The volume per atom of 11 crystals of space group R-3m is calculated one by one with PBEsol in VASP until one comes to 13.8 Å³ within 0.5 Å³. Known values of mean atomic mass for all candidates:

\begin{tabular}{lr}
\hline
candidate & mean atomic mass (u) \\
\hline
Ta2VMoC4 & 69.6 \\
Cd5TeSe2S2 & 91.2 \\
CoAu & 128.0 \\
CoPdSi4 & 46.3 \\
Cu7Mo6 & 78.5 \\
Ti4AlN5 & 28.8 \\
LaAlH6 & 21.5 \\
Cs2Cd2Br3F3 & 78.7 \\
NbCu & 78.2 \\
AlCu7 & 59.0 \\
Ag5I2N & 100.9 \\
\hline
\end{tabular}

The candidates are crystals of space group R-3m. Earlier results for crystals of space group R-3m indicate that a higher mean atomic mass mostly comes with a larger volume per atom, and this guides which candidate is tried. Starting with Cs2Cd2Br3F3, the calculated volume per atom is 25.1 Å³. Above target, so a lower mean atomic mass is needed. LaAlH6, at 21.5 u, gives 9.3 Å³. A linear estimate through the last two points gives a mean atomic mass of about 37.8 u, so CoPdSi4, at 46.3 u, is next. It yields 14.0 Å³. This crystal is the one sought, and the search ends after three runs.